**Finding a crystal with a given change in volume per atom among bismuth-doped crystals**

Goal: one of 12 bismuth-doped crystals with a change in volume per atom of 1.15 %, within 0.10 %. Candidates are calculated singly with PBEsol in VASP 6.6.1.

The distance to the site's neighbours of each candidate is known from earlier calculations and is listed below.

| candidate | crystal structure | defect | mean distance to neighbours (Å) |
|---|---|---|---|
| Si3Ge3N8 | C2 | Bi-doped, cell of 28 atoms | 2.17 |
| Ge2TeS | Pm | Bi-doped, −1% biaxial strain in the (001) plane, cell of 32 atoms | 2.91 |
| Mg3Pb3SeS5 | P3m1 | Bi-doped, cell of 48 atoms | 2.90 |
| GePbTeS | R3m | Bi-doped, cell of 28 atoms | 2.79 |
| Al2CuAgTe4 | I-4 | Bi-doped, cell of 32 atoms | 2.70 |
| InAgSeS | R3m | Bi-doped, cell of 28 atoms | 2.92 |
| RbSn2P3O12 | R-3 | Bi-doped, cell of 36 atoms | 2.24 |
| BaSrZrTiO6 | F-43m | Bi-doped, cell of 40 atoms | 2.17 |
| SnS2 | I-42d | Bi-doped, cell of 30 atoms | 2.60 |
| TaNb2N3 | P-6m2 | Bi-doped, +1.5% biaxial strain in the (0001) plane, cell of 24 atoms | 2.42 |
| Ba2TiSnO6 | Amm2 | Bi-doped, cell of 40 atoms | 2.17 |
| Mg2Sn | antifluorite | Bi-doped, cell of 24 atoms | 3.03 |

Earlier results for bismuth-doped crystals show that those with a larger distance to the site's neighbours mostly have a smaller value of change in volume per atom. I use this to choose the next candidate.

My first run is for Bi-doped Ba2TiSnO6, and the result is 3.14 %.

That is too high, so I take a crystal with a larger distance to the site's neighbours next: Bi-doped SnS2, whose distance to the site's neighbours is 2.60 Å. It gives 1.12 %.

That matches the target of 1.15 % within the tolerance, and I stop after two runs.